What pressure gives TaS2 (CdI2 type) the lattice parameter a we are after

You wanted to know what pressure brings the lattice parameter a of TaS2 (CdI2 type) to 3.22 Å, give or take 0.01 Å. I ran LDA calculations in Quantum ESPRESSO to find out. I should mention that I'm limited to 0, 2, 4 and 8 GPa, and runs at any other setting aren't possible.

A first calculation at 0 GPa came out at 3.29 Å. Because pressure usually shortens the lattice parameters, a value that is too high tells you which side of the range to search. I therefore went to 4 GPa and got 3.25 Å.

A straight line through the last two runs reaches the target at about 7.0 GPa. The nearest available setting is 8 GPa, which gave 3.22 Å. That falls within the tolerance, so no further runs were needed.